### A search among crystals that contain chlorine for a given Debye temperature

Using PET-OMat-S in UPET, we calculate the Debye temperature of 14 crystals that contain chlorine one by one until one reaches 300.3 K within 10.0 K. Earlier calculations give the mean nearest-neighbour distance of each candidate, as the table lists.

| candidate | mean nearest-neighbour distance (Å) |
|---|---|
| K5NaMnCl8 (Immm) | 2.8407 |
| Ag3BrCl2 (Immm) | 2.7955 |
| Pd2Sb2PCl (P2_1) | 2.5391 |
| NaTiNCl (R3m) | 2.3469 |
| CsGeI2Cl (Pmmm) | 3.0897 |
| CsNiCl3 (P6_3/mmc) | 2.6645 |
| Sr2PCl (R-3m) | 3.0652 |
| Cs2SnPbI3Cl3 (Pmmm) | 3.1702 |
| Li5BrCl4 (R-3m) | 2.6006 |
| Cu6HS2Cl (C2) | 1.9638 |
| NaCl (rock salt) | 2.8474 |
| Ni2PCl (P-4m2) | 2.2096 |
| Li6MnCl8 (Fm-3m) | 2.5575 |
| Zr2NCl (P-6m2) | 2.4432 |

Earlier results for crystals that contain chlorine show that those with a larger mean nearest-neighbour distance mostly have a lower Debye temperature. This guides the choice of candidates.

The search starts with Pd2Sb2PCl and yields 206.5 K. Since the value lies below the target, we choose a smaller mean nearest-neighbour distance and calculate Ni2PCl (2.2096 Å), which gives 290.4 K. This crystal is the one the search looks for, so it ends here.